## Solution: choosing among crystals of three elements by maximum zone-centre phonon frequency without LO shift

The task is to find, among 12 crystals of three elements, a crystal whose maximum zone-centre phonon frequency without LO shift is 395 cm⁻¹ to within 10 cm⁻¹. The maximum zone-centre phonon frequency without LO shift is computed with SCAN in VASP, one crystal after another. Before starting, it helps to collect what earlier calculations tell us about the mean nearest-neighbour distance of each candidate:

| candidate | mean nearest-neighbour distance (Å) |
|---|---|
| TiGeO3 (cubic perovskite) | 2.09 |
| YRuBi (half-Heusler) | 2.86 |
| KMgCl3 (cubic perovskite) | 2.67 |
| Al4As3P (P-43m) | 2.41 |
| Ge2SeS (Pmm2) | 2.57 |
| TiNiSn (half-Heusler) | 2.54 |
| AlInBi2 (P-4m2) | 2.81 |
| KMgF3 (cubic perovskite) | 2.14 |
| Pb2SeS (P4/mmm) | 3.03 |
| InAlSb2 (P-4m2) | 2.72 |
| AgAu2N (P4/mmm) | 2.12 |
| Al4SbAs3 (P-43m) | 2.50 |

What we know from crystals of three elements is that a larger mean nearest-neighbour distance tends to come with a lower maximum zone-centre phonon frequency without LO shift. The choice of candidates follows from this.

For Ge2SeS, the first crystal we calculate, the maximum zone-centre phonon frequency without LO shift is 234 cm⁻¹.

As the value falls short of the target, the next candidate is chosen with a smaller mean nearest-neighbour distance. This is KMgF3 (2.14 Å), which yields 492 cm⁻¹.

Drawing a straight line through the last two results, we expect the target at a mean nearest-neighbour distance of roughly 2.30 Å. We take Al4As3P (2.41 Å) and obtain 400 cm⁻¹.

We have found the crystal we were looking for, after three runs.